My aim was a crystal with a surface energy of 2.5 J/m², within 0.1 J/m², chosen from 11 films with (311) faces. I calculated each candidate's surface energy in turn with PET-OMAD-S in UPET.

The table below lists the mean nearest-neighbour distance for every candidate, taken from earlier calculations.

```
candidate   crystal structure    film  mean nearest-neighbour distance (Å)
Ru(311)                   fcc  13.5 Å                                 2.59
Al(311)                   fcc   8.5 Å                                 2.77
W(311)                    bcc   4.8 Å                                 2.48
LiCd(311)               Fd-3m   7.8 Å                                 2.74
Rh(311)                   fcc   8.0 Å                                 2.59
In(311)                   fcc   9.7 Å                                 3.15
Sr(311)                   bcc   8.0 Å                                 3.94
SrB6(311)               Pm-3m   3.8 Å                                 1.82
Al2Pt(311)       antifluorite  10.7 Å                                 2.48
Nb(311)                   bcc   4.5 Å                                 2.66
Pd(311)                   fcc  10.5 Å                                 2.67
```

Among films with (311) faces, earlier results suggest that a larger mean nearest-neighbour distance mostly goes with a lower surface energy. That gave me a way to choose. The first candidate is Pd(311), and its surface energy comes out as 1.8 J/m². Since the value is too low, I chose W(311), with a mean nearest-neighbour distance of 2.48 Å, which is smaller. The result is 3.8 J/m². Since the value is too high, I chose Nb(311), with a mean nearest-neighbour distance of 2.66 Å, which is larger. The result is 2.5 J/m². This is the crystal I was looking for, and the search ends after three runs.